Search over strain along [0001] under uniaxial stress for a target uniaxial stress in SiGe3 (P-6m2)

Using r2SCAN in VASP 6.6.1, the strain along [0001] under uniaxial stress is varied until the uniaxial stress of SiGe3 (P-6m2) lies within 0.40 GPa of -1.86 GPa. Only the settings -2, -1, +1 and +2 % were available for the runs.

At -2 %, the first run yields -3.89 GPa. So far the result is too low, and because more stretching needs more tensile stress, the search moves to -1 %. There the calculation gives -1.90 GPa. This is within the tolerance, and the search ends after two runs.